For MoTe2 (P6_3/mmc), the biaxial strain in the (0001) plane is sought at which the density comes to 7.932 g/cm³, with a tolerance of 0.010 g/cm³. Each run is an LDA calculation in CP2K 2026.2. Calculations are available only at -0.75, 0, +0.75 and +1.5 %.

A first calculation at 0 % yields 7.842 g/cm³. It is known that stretching a crystal usually lowers its density. Given a result that is too low, the search continued with -0.75 %, which gave 7.930 g/cm³. With this result inside the tolerance, the search is complete.